## Screening of crystals that contain thallium for a target mean nearest-neighbour distance

To identify a crystal with a mean nearest-neighbour distance of 2.42 Å (tolerance 0.05 Å) among 11 crystals that contain thallium, candidates were calculated sequentially with r2SCAN in VASP. Known values of the mean atomic mass for all candidates are given in the following table.

```
candidate      structure  mean atomic mass (u)
TlSb2             P6/mmm                149.30
NbTlF8              Amm2                 44.93
CaTl3         Cu3Au type                163.30
Tl2CdSe2O6          R-3m                 70.46
Mg2TlCd            F-43m                 91.35
BaTl2             P6/mmm                182.03
Tl3AsSe3             R3m                132.14
GaTlS2            I4/mcm                 84.56
TlCuSeS              P-4                 94.74
Tl2SnAs2S6           P-3                 79.06
TaTlPt      half-Heusler                193.47
```

Earlier results for crystals that contain thallium show that those with a higher mean atomic mass mostly have a larger mean nearest-neighbour distance. This guides the choice of candidates.

For TaTlPt, the first candidate, the calculated mean nearest-neighbour distance is 2.72 Å.

Above target. Next is CaTl3, with a lower mean atomic mass (163.30 u). Result: 3.41 Å.

With CaTl3 the deviation increased, against the expected trend. The mean atomic mass alone does not account for the result, so further runs follow. Since the value is above the target, Tl2CdSe2O6 is chosen next for its lower mean atomic mass of 70.46 u. It yields 1.98 Å.

A linear estimate from the last two results gives a mean atomic mass of roughly 99.03 u. The closest remaining candidate is TlCuSeS (94.74 u), with a result of 2.41 Å.

Result: TlCuSeS, with 2.41 Å. The target of 2.42 Å is met after four runs.